**A worked search through crystals that contain arsenic for a given elastic constant C33**

Among 9 crystals that contain arsenic, the one with an elastic constant C33 of 46 GPa is to be found, to within 4 GPa. The candidates are calculated one at a time in GPAW 26.7.0 with PBE+D3(BJ).

The volume per atom of each candidate is known from earlier calculations and is listed in the following table.

| candidate | volume per atom (Å³) |
|---|---|
| ZrAsBr (P3m1) | 25.279 |
| Ga3As2P (P3m1) | 22.300 |
| CuAsPCl (P3m1) | 18.250 |
| RhAsI (P3m1) | 22.153 |
| HfAsI (P3m1) | 27.379 |
| Al3AsP2 (P3m1) | 21.111 |
| In3AsP2 (I-4m2) | 26.369 |
| Mg2AsBr (R3m) | 27.902 |
| Al3As2P (P3m1) | 21.947 |

The choice of candidates can be guided by earlier results for crystals that contain arsenic. In those, the elastic constant C33 was mostly lower when the volume per atom was larger. A value of 88 GPa is obtained for In3AsP2, the first candidate. The result lies above the target. For this reason Mg2AsBr is taken next, as its volume per atom is larger (27.902 Å³). A value of 33 GPa is obtained. From the last two results, a straight line suggests a volume per atom of about 27.540 Å³. The candidate closest to this is HfAsI, with 27.379 Å³, and a value of 48 GPa is found. This result lies within the tolerance, and the search among the crystals is stopped here after three runs.